### Biaxial strain in the (10-10) plane as a control on the in-plane stress of CdHgTeS (R3m)

Which biaxial strain in the (10-10) plane gives CdHgTeS (R3m) an in-plane stress of -1.0 GPa, within 0.1 GPa, is the question here, and calculations with PBEsol in GPAW 26.7.0 settle it. Only the settings -1.5, -0.75, +0.75 and +1.5 % enter the calculations, so the answer must come from among them.

A first run at +0.75 % returns 0.5 GPa. The search now has a value that is too high. Because more stretching needs more tensile stress, it turns to -0.75 %, and this run produces -0.5 GPa. A linear estimate places the target at about -1.50 %. Taking the nearest available setting, -1.5 %, we obtain -1.0 GPa. The value now falls within the tolerance, which ends the search after three runs.